The question is at which biaxial strain in the (001) plane the volume per atom of GaAlN2 (P-4m2) reaches 10.996 Å³, within 0.010 Å³. I answer it with PBEsol calculations in Quantum ESPRESSO. I can run the calculations at -1, -0.5, 0, +0.5 and +1 % and at no other settings.

The first run, at 0 %, gives 10.930 Å³.

At this point the result is too low, and stretching a crystal usually gives it more volume. That points to +0.5 %, and the run there gives 10.977 Å³.

Since the last step goes the right way without getting there, I try +1 %, further on, and get 11.028 Å³.

Although 10.996 Å³ falls between the results for the neighbouring settings +0.5 % and +1 %, neither of them comes within the tolerance, so the search ends without a match. Of the two, +0.5 % comes closest with 10.977 Å³, and interpolating linearly between them puts the target near +0.69 %.

I put all the runs described so far into the following table, in the order I made them.

| strain (%) | volume per atom (Å³) |
|---|---|
| 0 | 10.930 |
| 0.5 | 10.977 |
| 1 | 11.028 |